On the share of S replaced by Te required for a given maximum zone-centre vibration frequency of MgAg2GeS4 (Ama2)

This section seeks the share of S replaced by Te that brings the maximum zone-centre vibration frequency of MgAg2GeS4 (Ama2) to 337 cm⁻¹ within 6 cm⁻¹, using a series of PET-MAD-S 1.6+D3(BJ) calculations in UPET 0.3.1. The set of settings at which calculations were possible is limited to 25, 62.5, 87.5 and 100 %.

The search begins at 62.5 %, where the value obtained is 355 cm⁻¹.

The result exceeds the target, but one run alone does not show which way to move. A second run at 87.5 % gives 334 cm⁻¹.

With this result inside the tolerance, the search is complete after two runs.

An interpolation between the runs places the exact value of 337 cm⁻¹ at approximately 83.9 %.